### Choice of a crystal with a prescribed volume per atom from crystals that contain germanium

Which of 14 crystals that contain germanium comes to a volume per atom of 24.1 Å³, within 0.9 Å³? Calculations with optB88-vdW in VASP, made one candidate at a time, answer this.

The candidates and their known mean atomic masses are as follows.

| candidate | mean atomic mass (u) |
|---|---|
| Si3Ge2 (R-3m) | 45.9 |
| GeBi2Te4 (R3m) | 143.0 |
| Si3Ge5 (P-43m) | 55.9 |
| Ge3Sn (P3m1) | 84.1 |
| SrZnCuGe2 (I-4m2) | 72.4 |
| YInGe2Te5 (P3m1) | 109.7 |
| GeCO4 (I-4) | 24.8 |
| GeBiSbS4 (I-4m2) | 75.9 |
| GeO2 (rutile) | 34.9 |
| GeC (wurtzite) | 42.3 |
| CaAl2Ge2 (P-3m1) | 47.9 |
| SiGe (NiAs type) | 50.4 |
| GeTe (NiAs type) | 100.1 |
| GeBi2Te2Se2 (Pmm2) | 129.1 |

For crystals that contain germanium, earlier results indicate that the volume per atom is mostly larger where the mean atomic mass is higher. I chose the candidates accordingly.

I began with GeO2, which gave 9.8 Å³. With the result too low, a higher mean atomic mass was called for, and GeTe (100.1 u) came next, giving 28.2 Å³. I estimated the required mean atomic mass at about 85.6 u with a straight line through the last two points. Ge3Sn, at 84.1 u, was the closest match left and gave 27.2 Å³. A straight line through the last two results put the target at a mean atomic mass of about 34.5 u. Of the remaining candidates, GeC came nearest (42.3 u) and gave 12.5 Å³. From the last two results, a linear estimate pointed to a mean atomic mass of about 75.3 u. Among the remaining candidates, GeBiSbS4 was closest, with 75.9 u, and its result was 24.3 Å³. The calculation for GeBiSbS4 gave 24.3 Å³, which meets the target of 24.1 Å³.